### Choosing the strain along [0001] under uniaxial stress that gives Al4Ni3Pt (R3) a target volume per atom

The volume per atom of Al4Ni3Pt (R3) is to be brought to 12.710 Å³, within 0.005 Å³, by choosing the strain along [0001] under uniaxial stress. Calculations use PBEsol in VASP. Only the settings -1, -0.5, 0, +0.5 and +1 % are available for calculation.

The first run, at 0 %, gives 12.675 Å³. The search has so far given a value that is too low. We used the fact that stretching a crystal usually gives it more volume to choose the next setting. That setting is +0.5 %. The result is 12.697 Å³.

From a straight line through the last two results, the target lies at about +0.80 %. The next run is at +1 % and gives 12.720 Å³. The search stops at the neighbouring settings +0.5 % and +1 %. The target of 12.710 Å³ lies between the two results. Neither of them is within the tolerance. We report +1 % as the closest, with 12.720 Å³. A straight-line estimate between the two gives about +0.78 %.